**Target density for Pd5Pt3 (Cmm2): a search over biaxial strain in the (001) plane**

I search for the biaxial strain in the (001) plane that brings the density of Pd5Pt3 (Cmm2) to 15.67 g/cm³ ± 0.02 g/cm³, calculating with EAM in LAMMPS 22 Jul 2025. Runs are available at -1, 0, +1 and +2 % and at no other settings.

I start at 0 % and obtain 15.81 g/cm³.

So far the result is too high. Because stretching a crystal usually lowers its density, the next run used +2 %. It gives 15.53 g/cm³.

From a straight line through the last two points, the target lies at roughly +1.0 %. I use +1 % and get 15.67 g/cm³.

This result lies within the tolerance of the target, and I stop after three runs.